### Target mean nearest-neighbour distance for NaLaTe2 (R-3m): search over thickness of a film with (10-10) faces

Calculations with PBEsol in Quantum ESPRESSO are used to determine the thickness of a film with (10-10) faces at which the mean nearest-neighbour distance of NaLaTe2 (R-3m) equals 3.041 Å, within 0.003 Å. Calculations are available only at the following settings: 4, 5.3, 6.6 and 7.9 Å.

Run 1 is made at 7.9 Å and gives 3.071 Å. The first run used the extreme setting at one end of the available range, and its value was already too high. Only settings on one side of it could therefore bring the value down, and the next run used 6.6 Å, which gave 3.041 Å. With 3.041 Å at 6.6 Å, the target of 3.041 Å is met. In total, two runs were made.